**Crystals of three elements: selection by band gap**

Target: a band gap of 3.10 eV, within 0.10 eV, among 11 crystals of three elements. Each candidate is calculated separately with GLLB-SC in GPAW. All structures had been relaxed with PBE before these calculations.

For all candidates the mean atomic mass is available in advance, as listed below.

\begin{tabular}{lrr}
\hline
candidate & structure & mean atomic mass (u) \\
\hline
ZnCdTe2 & R3m & 108.25 \\
Zn5CdO6 & P3m1 & 44.61 \\
ZrSiO4 & Cmmm & 30.55 \\
Si2GeN4 & I-42d & 26.40 \\
Al2InP3 & P3m1 & 43.62 \\
ZrSiC2 & Cm & 35.83 \\
ZnHgS2 & R3m & 82.52 \\
MgGeN2 & R-3m & 31.24 \\
NaSrP & P-62m & 47.19 \\
B3SbAs2 & Cm & 50.67 \\
Mg3Te2Se & P6\_3mc & 67.85 \\
\hline
\end{tabular}

In earlier results for crystals of three elements, mean atomic mass and band gap mostly move in opposite directions, with a higher mean atomic mass corresponding to a smaller band gap. Candidates are chosen accordingly. First, ZnHgS2 is calculated, giving 1.14 eV. The result is too low. NaSrP, with a lower mean atomic mass of 47.19 u, follows and gives 3.06 eV. With a deviation from 3.10 eV inside the tolerance, this crystal is the one sought.